Searching crystals that contain silver for a target density of states near the Fermi level

This search asks which of 12 crystals that contain silver has a density of states near the Fermi level of 1.351 states/eV per atom to within 0.050 states/eV per atom. Candidates are calculated one by one with optB88-vdW, using VASP. Before these calculations, all structures had been relaxed with PBE.

Below, each candidate is shown with its mean atomic mass, which is known beforehand.

```
candidate          mean atomic mass (u)
CuAg5Sn2 (Pmm2)                   105.0
Co3Ni4Ag (P2/m)                    64.9
CdAg2 (Immm)                      109.4
Ag3Sb (Pmmn)                      111.3
Ta2Co3Ag (R-3m)                   107.8
InAg2 (P6_3/mmc)                  110.2
Nb2Co3Ag (R-3m)                    78.4
Co3AgW2 (R-3m)                    108.7
Ti2Co3Ag (R-3m)                    63.4
AlAg (C2/m)                        67.4
AlAg (R-3m)                        67.4
Li2AgSn (Heusler)                  60.1
```

Earlier results for crystals that contain silver show that those with a higher mean atomic mass mostly have a lower density of states near the Fermi level. This guides the choice of candidates. The search begins with Nb2Co3Ag. Its calculated density of states near the Fermi level is 1.748 states/eV per atom. The result is above the target. Next is Ta2Co3Ag, with a higher mean atomic mass of 107.8 u, which gives 1.318 states/eV per atom. This crystal is the one we were looking for.